Screening crystals that contain tungsten for a target mean nearest-neighbour distance

The candidates are 9 crystals that contain tungsten. The goal is a mean nearest-neighbour distance of 2.58 Å, within 0.03 Å. Each candidate is calculated separately with PBEsol in SIESTA.

The table below gives the known mean atomic mass of each candidate.

| candidate | mean atomic mass (u) |
|---|---|
| CuW (P4/nmm) | 123.69 |
| TaNbW2O8 (Cmm2) | 64.13 |
| TiTaW2 (Pmmm) | 149.12 |
| RuWMo2 (Heusler) | 119.20 |
| Ca3WO6 (R-3) | 40.01 |
| Zr3HfW2N6 (P-3m1) | 75.32 |
| WSe3 (P4/mbm) | 105.19 |
| NbVWS8 (Cm) | 53.11 |
| TaWC2 (R-3m) | 97.20 |

Earlier results cover crystals that contain tungsten. They show that a higher mean atomic mass mostly comes with a larger mean nearest-neighbour distance. The workflow uses this to pick candidates.

The first candidate is TaWC2. Its mean nearest-neighbour distance comes out as 2.19 Å. The value falls short of the target. A crystal with a higher mean atomic mass is chosen next: TiTaW2, at 149.12 u. It gives 2.74 Å. The linear estimate through the last two points is a mean atomic mass of about 134.02 u. No remaining candidate matches it exactly. CuW is nearest, at 123.69 u, and gives 2.57 Å. This crystal meets the tolerance. The search among candidates is complete.